Screening films that contain gallium for a set value of band gap

Candidates from a set of 8 films that contain gallium are calculated in turn, with PBEsol in VASP, until one has a band gap within 0.05 eV of 1.13 eV.

For each candidate, the mean nearest-neighbour distance is already available from previous calculations.

| candidate | crystal structure | film | mean nearest-neighbour distance (Å) |
|---|---|---|---|
| GaSbP6(11-20) | R3m | 7.3 Å | 2.282 |
| Ga3SbAs2(100) | I-4m2 | 6.2 Å | 2.488 |
| VGaSb(0001) | P3_112 | 4.6 Å | 2.514 |
| AlGa4P5(11-20) | R3m | 7.7 Å | 2.332 |
| GaInP2(11-20) | R3m | 10.0 Å | 2.386 |
| Al2GaInN4(11-20) | P3m1 | 6.5 Å | 1.875 |
| Ga5As2P3(11-20) | R3m | 7.8 Å | 2.362 |
| GaAlP2(11-20) | R3m | 7.7 Å | 2.332 |

In earlier results for films that contain gallium, the mean nearest-neighbour distance and the band gap mostly move in opposite directions: a larger mean nearest-neighbour distance comes with a smaller band gap. The search uses this.

The first candidate is GaInP2(11-20). Its band gap comes out as 0.94 eV. The result falls short of the target. The next candidate should have a smaller mean nearest-neighbour distance, and AlGa4P5(11-20), at 2.332 Å, is chosen. It yields 1.15 eV. This is the crystal sought. The search ends after two runs.